Goal of this workflow: among 8 crystals with the rock-salt structure that contain hydrogen, find one whose band gap is within 0.1 eV of 3.4 eV. The candidates are calculated one at a time in FLEUR MaX-R8.1 at the PBE level. Before these calculations, the crystal structures had been relaxed with PBEsol. We already have the mean atomic mass of all candidates. Here it is:

```
candidate,mean atomic mass (u)
NaH,12.00
CsH,66.96
TlH,102.69
LiH,3.97
KH,20.05
VH,25.98
RbH,43.24
NiH,29.85
```

In earlier results for crystals with the rock-salt structure that contain hydrogen, the band gap was mostly smaller where the mean atomic mass was higher. We use that to pick the next candidate.

First up is NaH. The calculation gives a band gap of 3.8 eV.

We need to come down, so we try KH, whose mean atomic mass of 20.05 u is higher. The calculation gives 3.4 eV.

The result lies within the tolerance, which makes this crystal the answer.